**Finding the biaxial strain in the (0001) plane at which GaInAsP (R3m) reaches a target density**

The question: at which biaxial strain in the (0001) plane does the density of GaInAsP (R3m) reach 4.750 g/cm³, within 0.010 g/cm³? We answer it with PBE calculations in VASP 6.6.1. The available settings are -1.5, -0.75, 0, +0.75 and +1.5 %. No other values can be run.

Starting at 0 % gives 4.805 g/cm³.

So far the value is too high. Physics helps here: stretching a crystal usually lowers its density. The next run therefore uses +1.5 % and gives 4.697 g/cm³.

Draw a straight line through the last two points. It hits the target near +0.76 %. The next run is at +0.75 % and gives 4.750 g/cm³.

That is close enough to 4.750 g/cm³. We stop here.